## TeSe (P3_221): setting the mean nearest-neighbour distance by biaxial strain in the (0001) plane

For TeSe (P3_221), we search for the biaxial strain in the (0001) plane that gives a mean nearest-neighbour distance of 2.6896 Å, with a tolerance of 0.0008 Å. The calculations use PBE+D3(BJ) in ABINIT. Runs can only be done at the following settings: -1.6, -0.8, 0, +0.8 and +1.6 %.

The first run, at -0.8 %, gives 2.6928 Å. The value is above the target, but from a single run we cannot tell the direction. A second run at -1.6 % gives 2.6964 Å. The linear estimate from the last two runs is about -0.09 %. At 0 %, the nearest available setting, we get 2.6891 Å. This is within the tolerance of the target, so the search stops here.